We want the pressure at which TaNbSe3 (P2_1/m) has a mean nearest-neighbour distance of 2.561 Å. A tolerance of 0.001 Å is allowed. The runs use PET-MAD-S 1.6 in UPET 0.3.1. The setting is limited to a fixed set. It can take 0, 2, 4 and 6 GPa, and nothing in between.

First run: 6 GPa. Result: 2.552 Å.
The current result is too low. We know that pressure usually brings the atoms closer together. So we move to 2 GPa. The result there is 2.571 Å.
The linear estimate from the last two runs is about 4.1 GPa. We take 4 GPa, the closest available setting. The result is 2.561 Å.
This is within the tolerance. The search ends after three runs.